Here I determine the share of Sc replaced by Al at which YSc3Ga2N6 (Pmm2) reaches a lattice parameter b of 4.33 Å, within 0.01 Å, by calculation with PBE in VASP. I can only carry out calculations at 0, 33.3, 66.7 and 100 % and at no other setting.

I start at 66.7 %, which gives 4.51 Å. The value is above the target. To learn which direction lowers it, I run a second point at 33.3 % and get 4.54 Å. The direction was wrong, so my next run is at 100 %, on the opposite side, giving 4.33 Å. That is close enough to the target of 4.33 Å, and I stop.